The longitudinal speed of sound of 11 crystals of four elements is calculated one by one with r2SCAN in the unnamed plane-wave code until one comes within 0.100 km/s of 3.999 km/s.

The candidates are listed below together with their known mean atomic masses.

| candidate | structure | mean atomic mass (u) |
|---|---|---|
| GaInAsN | I2_12_12_1 | 68.4 |
| CsScMo2O8 | P-3m1 | 41.5 |
| CaSn2PbO6 | P4/mmm | 58.1 |
| AlGaInP3 | P6_3mc | 50.7 |
| AlGaIn2O6 | R3 | 42.2 |
| GaIn5SbAs5 | P3m1 | 95.0 |
| Mg4SiGeO8 | F-43m | 23.3 |
| Al5CuWMo | P4/mmm | 59.8 |
| CaHf2PbO6 | P4/mmm | 70.0 |
| Ba8As4H2O | I4/mmm | 94.4 |
| Li2TaNbO6 | R-3 | 38.4 |

Since earlier results for crystals of four elements show that those with a higher mean atomic mass mostly have a lower longitudinal speed of sound, the mean atomic mass of each candidate offered a guide to where its longitudinal speed of sound would lie.

The first result is that of Al5CuWMo: 6.793 km/s. The result is too high. Turning to a higher mean atomic mass, the next candidate is GaIn5SbAs5 (95.0 u), which gives 4.076 km/s. With this, the search has found the crystal it was looking for after two runs.